Finding a target elastic constant C11 among crystals that contain yttrium

Using PET-OMat-S in UPET 0.3.1, we calculate the elastic constant C11 of 11 crystals that contain yttrium one at a time until one reaches 112.1 GPa, within 10.0 GPa. Earlier calculations give the mean nearest-neighbour distance of each candidate:

<table>
<tr><th>candidate</th><th>mean nearest-neighbour distance (Å)</th></tr>
<tr><td>Y2AlN3 (P-3m1)</td><td>2.30</td></tr>
<tr><td>Y2Mn2N3Cl3 (P-6m2)</td><td>2.26</td></tr>
<tr><td>YTi3N4 (Pm-3m)</td><td>2.22</td></tr>
<tr><td>Y2Pt2SiTe (R3m)</td><td>2.72</td></tr>
<tr><td>YPd3B (Pm-3m)</td><td>2.34</td></tr>
<tr><td>Na3YZnSe4 (P-43m)</td><td>2.72</td></tr>
<tr><td>Y2ScInN4 (R3m)</td><td>2.36</td></tr>
<tr><td>CaYMg4 (P-6m2)</td><td>3.19</td></tr>
<tr><td>Y2In3N5 (I4/mmm)</td><td>2.32</td></tr>
<tr><td>YInP2 (R-3m)</td><td>2.79</td></tr>
<tr><td>Y4MgScIr2 (R-3m)</td><td>3.06</td></tr>
</table>

The choice follows a trend seen in earlier results for crystals that contain yttrium. Those with a larger mean nearest-neighbour distance mostly have a lower elastic constant C11.

First we calculate Y2AlN3, which gives an elastic constant C11 of 288.1 GPa.

Too high. A larger mean nearest-neighbour distance should help, so we try YInP2 (2.79 Å) and get 138.7 GPa.

The value is too high. Next comes Y4MgScIr2, whose mean nearest-neighbour distance of 3.06 Å is larger, and it gives 109.8 GPa.

That value matches the target, 112.1 GPa, and the search ends after three runs.